Using PET-OMat-S in UPET 0.3.1, we calculate the Debye temperature of 8 crystals that contain hydrogen, one at a time, until we find one at 499 K within 10 K. From earlier calculations, we already know the volume per atom of each candidate. The table below lists these values.

```
candidate        volume per atom (Å³)
VMoH (Cm)                        10.6
CoHS2 (Cmcm)                     14.0
CrH2 (fluorite)                   5.9
K3NaH4 (Pmmm)                    20.9
ZrCoH2 (Cmmm)                     8.8
VH2 (fluorite)                    6.2
CoH (rock salt)                   6.3
Ca2PH (P3m1)                     24.7
```

We can use what earlier results tell us about crystals that contain hydrogen. In these, the ones with a larger volume per atom mostly have a lower Debye temperature, and this steers the search.

We begin with VH2, which gives 724 K.

Too high. The next candidate should have a larger volume per atom, so we pick CoHS2, with 14.0 Å³, and get 427 K.

From a straight line through the previous two results, the target should sit at a volume per atom near 12.1 Å³. The best match left is VMoH, whose volume per atom is 10.6 Å³, and it gives 441 K.

That is too low, so next we take a crystal with a smaller volume per atom: ZrCoH2, whose volume per atom is 8.8 Å³. It gives 496 K.

This is the crystal that meets the target, found after four runs.